The question is at which pressure the density of NiPtSiGe (Pm) reaches 10.837 g/cm³, within 0.020 g/cm³. We answer it with PBEsol calculations in Quantum ESPRESSO 7.5. We can only run the calculation at a fixed set of settings, namely 0, 2.5, 5 and 7.5 GPa.

The first run, at 0 GPa, gives 10.552 g/cm³. The value so far is too low. We know that pressure raises the density, so the next setting should lie on the side that corrects this. That points to 5 GPa, which gives 10.838 g/cm³. This is close enough to the target of 10.837 g/cm³, and we can stop. An interpolation between the runs puts an exact 10.837 g/cm³ at roughly 4.98 GPa.